Finding the strain along [001] under uniaxial stress that gives As2Se3 (C2/m) the wanted transverse strain

At what strain along [001] under uniaxial stress does the transverse strain of As2Se3 (C2/m) come to 0.477 % (within 0.050 %)? To find out, we ran PBE+D3(BJ) calculations in VASP. Runs can only be done at the following settings: -2, -1, +1 and +2 %.

Starting at +1 %, we get -0.224 %. We know that a crystal that is stretched in one direction usually shrinks across it. With the current value too low, that points toward -2 %, which comes out at 0.509 %. With that, the result is inside the tolerance and no further runs are needed. An interpolation between the runs puts exactly 0.477 % at roughly -1.87 %.